This search goes through 9 crystals that contain titanium looking for a bulk modulus of 192 GPa within 6 GPa. The bulk modulus of each candidate comes from a separate PET-OMAD-S calculation in UPET.

The table below lists the mean nearest-neighbour distance of each candidate, taken from earlier calculations.

| candidate | mean nearest-neighbour distance (Å) |
|---|---|
| TiCuRuW (P4mm) | 2.581 |
| LuTiN2 (P4/mmm) | 2.208 |
| Ti6CN5 (C2/m) | 2.091 |
| Ti2IN (P-6m2) | 2.367 |
| TiRuMo2C2 (Imm2) | 2.031 |
| Ti2Al5Mo (Pmm2) | 2.683 |
| TiMo3N4 (C2/m) | 2.133 |
| HfTiWSi6 (P2) | 2.546 |
| TiCu (Pnma) | 2.541 |

The search draws on a trend seen in earlier results for crystals that contain titanium: a larger mean nearest-neighbour distance mostly comes with a lower bulk modulus. To begin, we calculate Ti2IN and obtain 128 GPa. That is too low, so we move to a crystal with a smaller mean nearest-neighbour distance: TiMo3N4, at 2.133 Å. It gives 320 GPa. Above target. Going to a larger mean nearest-neighbour distance, we calculate LuTiN2 (2.208 Å) and get 202 GPa. This is where the search stops. Judging by the results and the guiding rule, a matching crystal would have a mean nearest-neighbour distance somewhere between 2.208 Å and 2.367 Å. Among the candidates not yet tried, none lies there. The closest result so far is 202 GPa, for LuTiN2.